Among crystals that contain palladium, a crystal with the wanted maximum atomic spin moment

The task is to find, among 8 crystals that contain palladium, a crystal with a maximum atomic spin moment of 3.9 μB within 0.2 μB. We calculate one candidate after another with PBEsol, using CP2K. For the geometry, we rely on a prior relaxation with PBE.

The following table shows the density of states near the Fermi level of the candidates, which earlier calculations provide.

```json
[
  {"candidate": "Co2Pd", "structure": "CdI2 type", "DOS within 0.2 eV of the Fermi level (states/eV per atom)": 0.879},
  {"candidate": "Ni3Pd", "structure": "R-3m", "DOS within 0.2 eV of the Fermi level (states/eV per atom)": 2.942},
  {"candidate": "Mn2CoPd", "structure": "P4/mmm", "DOS within 0.2 eV of the Fermi level (states/eV per atom)": 0.451},
  {"candidate": "MnFeNiPd", "structure": "Pmmm", "DOS within 0.2 eV of the Fermi level (states/eV per atom)": 0.966},
  {"candidate": "NiPd", "structure": "WC type", "DOS within 0.2 eV of the Fermi level (states/eV per atom)": 1.997},
  {"candidate": "CoPd", "structure": "P-3m1", "DOS within 0.2 eV of the Fermi level (states/eV per atom)": 3.186},
  {"candidate": "Ni2Pd", "structure": "P6_3/mmc", "DOS within 0.2 eV of the Fermi level (states/eV per atom)": 2.006},
  {"candidate": "Ni2Pd", "structure": "CdI2 type", "DOS within 0.2 eV of the Fermi level (states/eV per atom)": 1.688}
]
```

Among crystals that contain palladium, a higher density of states near the Fermi level mostly goes with a smaller maximum atomic spin moment, according to earlier results. This guides which candidate I pick next. The search opens with NiPd, which gives 0.9 μB. To raise the result, we look for a crystal with a lower density of states near the Fermi level. Co2Pd, at 0.879 states/eV per atom, gives 1.8 μB. This is below the target, so we pick a crystal with a lower density of states near the Fermi level next: Mn2CoPd, with a density of states near the Fermi level of 0.451 states/eV per atom. It gives 3.8 μB. This matches 3.9 μB within the tolerance, so the search ends here after three runs.